At which pressure does the change in volume per atom of CoRuSi4 (R-3m) come to -5.414 %, within 0.400 %? Calculations with PBEsol, run in VASP 6.6.1, are used to find out. Calculations are available only at 5, 10, 15 and 20 GPa.

A first run at 15 GPa yields -6.588 %. The value is below the target. One run alone does not indicate the direction, so a second is made at 20 GPa, giving -8.331 %. A linear estimate from the last two runs puts the target at roughly 11.6 GPa. The closest setting available is 10 GPa, and it gives -4.641 %. The search stops here with no setting inside the tolerance. Between the neighbouring settings 10 GPa and 15 GPa the result passes -5.414 %, and a straight line through the two results reaches it at roughly 12.0 GPa. The closest actual result is that of 10 GPa, -4.641 %.